Problem: find the biaxial strain in the (100) plane at which the mean nearest-neighbour distance of Cd4TeSe3 (Cm) reaches 2.6860 Å within 0.0020 Å. The mean nearest-neighbour distance is calculated with r2SCAN in VASP. Only the settings -1.2, 0, +1.2 and +2.4 % can be computed.

Run 1: at 0 %, result 2.6826 Å. It is known that stretching a crystal usually moves its atoms apart. With the present value too low, the next run uses +2.4 % and gives 2.7000 Å. The results at 0 % and +2.4 % lie on either side of the target. A run at +1.2 %, between them, gives 2.6918 Å. The target 2.6860 Å is bracketed by the results for the adjacent settings 0 % and +1.2 %, and neither result is within the tolerance. Of the two, 0 % comes closer, at 2.6826 Å. Interpolating linearly, the target would be reached near +0.4 %.